**Biaxial strain in the (10-10) plane needed to reach a target volume per atom in MgCdSeS (P3m1)**

We look for the biaxial strain in the (10-10) plane at which the volume per atom of MgCdSeS (P3m1) equals 25.88 Å³, allowing a tolerance of 0.06 Å³. The answer comes from calculations with vdW-DF-cx in SIESTA. The runs were limited to -2.4, -1.2, 0, +1.2 and +2.4 %, and any answer has to be chosen from among these settings.

The first run, at 0 %, gives 26.20 Å³. The value so far is too high. Since stretching a crystal usually gives it more volume, the next setting to try is -2.4 %, which gives 25.63 Å³. A straight line through the last two runs reaches the target at about -1.3 %. The nearest available setting is -1.2 %, which gives 25.92 Å³. The value is within the tolerance, which completes the search after three runs.

All runs discussed so far are collected in the following table, in the order they were made.

```
strain (%)  volume per atom (Å³)
0                          26.20
-2.4                       25.63
-1.2                       25.92
```